Here the task is to find, among 12 crystals of space group I4/mcm, a crystal whose formation energy is -3.10 eV/atom, with a tolerance of 0.10 eV/atom. Each candidate is calculated separately with PBE, running Quantum ESPRESSO.

The table below lists the mean nearest-neighbour distance of every candidate, taken from earlier calculations.

```
candidate  mean nearest-neighbour distance (Å)
BaPbO3                                  2.3236
Zr2Al                                   2.8513
MgGeO3                                  1.9529
Co2Cu                                   2.2537
ScAlO3                                  1.9207
YAlO3                                   1.9767
CsPbBr3                                 3.1779
CaOsO3                                  2.0611
LaAlO3                                  2.0451
SrTiO3                                  2.1113
MgTiO3                                  1.9986
Hf2Ga                                   2.7934
```

Within crystals of space group I4/mcm, earlier results point to a trend: the mean nearest-neighbour distance and the formation energy mostly increase together. I choose the next candidate with this in mind. The first candidate is Zr2Al. It gives -0.33 eV/atom. That is too high, so I turn to a crystal with a smaller mean nearest-neighbour distance: ScAlO3, at 1.9207 Å. It gives -3.06 eV/atom. This is near enough to -3.10 eV/atom, and I take this crystal as the one sought.